Matching a desired maximum zone-centre phonon frequency without LO shift within a set of crystals with the zinc-blende structure

The task is to find, among 9 crystals with the zinc-blende structure, a crystal whose maximum zone-centre phonon frequency without LO shift is 164 cm⁻¹, allowing a deviation of 10 cm⁻¹. We calculate the candidates one after another with Stillinger-Weber in LAMMPS. Earlier calculations have already given the mean nearest-neighbour distance of every candidate. These values are collected in the following table.

```
candidate  mean nearest-neighbour distance (Å)
HgS                                       2.54
ZnSe                                      2.45
HgSe                                      2.63
CdSe                                      2.62
GaN                                       1.95
ZnS                                       2.34
ZnTe                                      2.64
CdS                                       2.53
HgTe                                      2.80
```

Earlier results for crystals with the zinc-blende structure show that those with a larger mean nearest-neighbour distance mostly have a lower maximum zone-centre phonon frequency without LO shift. We use this trend to guide our choice. The first candidate is ZnSe, with a calculated maximum zone-centre phonon frequency without LO shift of 338 cm⁻¹. We are above the target, so we look for a larger mean nearest-neighbour distance. The choice falls on ZnTe, with 2.64 Å, which gives 280 cm⁻¹. The result lies above the target. We therefore turn to HgTe, which has a larger mean nearest-neighbour distance of 2.80 Å, and obtain 171 cm⁻¹. With this result we have found the crystal we were looking for, and no further candidates need to be examined.